The task is to find a crystal with a maximum zone-centre phonon frequency without LO shift of 714 cm⁻¹ among 11 crystals that contain strontium. A result within 20 cm⁻¹ counts. We run MACE-MPA-0 in MACE, one candidate at a time. Each candidate's bulk modulus is known from earlier calculations. The table lists them.

| candidate | structure | bulk modulus (GPa) |
|---|---|---|
| SrHf2PbO6 | Fm-3m | 170.5 |
| Sr2MgOsO6 | Fm-3m | 122.6 |
| SrMn2O4 | Fddd | 84.0 |
| Sr2TiZnO6 | P4/mmm | 118.7 |
| Sr3Ti2RuO9 | P4/mmm | 168.5 |
| Sr8Sb4H2O | I4/mmm | 38.0 |
| SrSnPb | P6_3/mmc | 30.5 |
| BaSrSb4O12 | P2/m | 85.3 |
| Sr2HfTiO6 | C2/m | 163.9 |
| SrNbCrPbO6 | F-43m | 162.0 |
| Cs2Sr2Br3Cl3 | P-4m2 | 19.3 |

We can use a trend seen in crystals that contain strontium. Those with a higher bulk modulus mostly have a higher maximum zone-centre phonon frequency without LO shift.

First up: SrSnPb. We get a maximum zone-centre phonon frequency without LO shift of 124 cm⁻¹. Since the value is too low, a crystal with a higher bulk modulus is chosen next. This is SrHf2PbO6, with 170.5 GPa, and it gives 808 cm⁻¹. From a straight line through the last two results, we expect the target near a bulk modulus of 151.3 GPa. Among those left, SrNbCrPbO6 is nearest, with 162.0 GPa. There we get 787 cm⁻¹. Above the target, so the next candidate should have a lower bulk modulus. Sr2MgOsO6, at 122.6 GPa, gives 774 cm⁻¹. Too high, so the next pick has a lower bulk modulus. That is Sr2TiZnO6, at 118.7 GPa, and it comes out at 601 cm⁻¹. So far, nothing fits. Our rule, applied to the results, narrows the bulk modulus to the range from 118.7 GPa to 122.6 GPa. We have no untried crystal in that range. The best we found was Sr2MgOsO6, at 774 cm⁻¹.